We next determine the strain along [0001] under uniaxial stress that gives MnCo (WC type) a Fermi velocity of 3.190 ×10⁵ m/s, within 0.005 ×10⁵ m/s, through a series of PBEsol calculations in SIESTA. Runs are available at -3, -1.5, 0, +1.5 and +3 % and at no other settings.

The first run, at 0 %, gives 3.201 ×10⁵ m/s.
The value lies above the target. With only one point we cannot tell the direction, so we tried -1.5 % next and obtained 3.222 ×10⁵ m/s.
The last step went the wrong way, so the next run is on the other side, at +1.5 %. It gives 3.189 ×10⁵ m/s.
This is within the tolerance of the target value, so the search ends here after three runs.